The question is which strain along [100] under uniaxial stress brings the density of IrRu4W (Amm2) to 15.68 g/cm³, within 0.02 g/cm³. Calculations with PBEsol in VASP 6.6.1 answer it. The available settings are limited to -3.6, -2.4, -1.2 and 0 %.

The first run, at -1.2 %, gives 15.71 g/cm³.

The value is too high. Since stretching a crystal usually lowers its density, the next setting is 0 %, which gives 15.62 g/cm³.

The search ends without a match. Settings -1.2 % and 0 % are adjacent and bracket the target of 15.68 g/cm³. Neither result is within tolerance. Closest: -1.2 %, with 15.71 g/cm³. A straight line between them gives about -0.8 %.